# Finding the share of As replaced by N at which GaInAs2 (P-4m2) reaches a chosen lattice parameter c

For GaInAs2 (P-4m2), the question is what share of As replaced by N gives a lattice parameter c of 5.2573 Å, within 0.0600 Å. Runs at different settings were calculated in VASP with PBEsol. No settings other than 0, 25, 50, 75 and 100 % can be used in the calculations.

A first run is made at 75 %, and it gives 4.9725 Å.

The result lies below the target, but with only one run it is not clear which way to move. A second run at 100 % gives 4.7848 Å.

The result is further from the target than before. The next run is therefore at 50 %, on the other side, and gives 5.2221 Å.

This is within the tolerance of the target, so the search ends here.